Using UPET with PET-OMat-S, the search determines the pressure at which the density of HfRh3 (Cu3Au type) equals 13.826 g/cm³, within a tolerance of 0.050 g/cm³. Runs are possible only at the following settings: 0, 5, 10, 15 and 20 GPa.

At 15 GPa, the starting point, the result is 14.076 g/cm³. It is known that pressure raises the density. With the value so far too high, the workflow continues on the side this indicates and calculates 10 GPa, which yields 13.813 g/cm³.

With this, the target of 13.826 g/cm³ is met within the tolerance, and no further runs are needed. The runs, when interpolated, put the setting for exactly 13.826 g/cm³ at roughly 10.25 GPa.